We search 8 crystals that contain magnesium for a minimum direct gap of 0.667 eV, allowing 0.080 eV. One candidate at a time is calculated with PBEsol in GPAW. From earlier calculations, the candidates have the following formation energies:

```json
[
  {"candidate": "MgSc2O4 (spinel)", "formation energy (eV/atom)": -3.3542},
  {"candidate": "Cs4MgAs2Cl12 (R-3m)", "formation energy (eV/atom)": -1.5657},
  {"candidate": "MgCd2HgTe4 (Pm)", "formation energy (eV/atom)": -0.4316},
  {"candidate": "MgZn5S6 (R3)", "formation energy (eV/atom)": -0.9201},
  {"candidate": "Mg2HfSnO6 (R3)", "formation energy (eV/atom)": -2.6614},
  {"candidate": "MgZnO2 (R3m)", "formation energy (eV/atom)": -2.0450},
  {"candidate": "MgBeCd2Se4 (Pmm2)", "formation energy (eV/atom)": -0.7486},
  {"candidate": "MgHfO3 (I4/mcm)", "formation energy (eV/atom)": -2.8721}
]
```

Guide for the search: in earlier results for crystals that contain magnesium, a higher formation energy mostly came with a smaller minimum direct gap.

The calculation for MgZn5S6, the first candidate, gives 2.271 eV.

This is too high, so the next candidate has a higher formation energy: MgCd2HgTe4, at -0.4316 eV/atom. It gives 0.643 eV.

That meets the tolerance. The search ends here after two runs.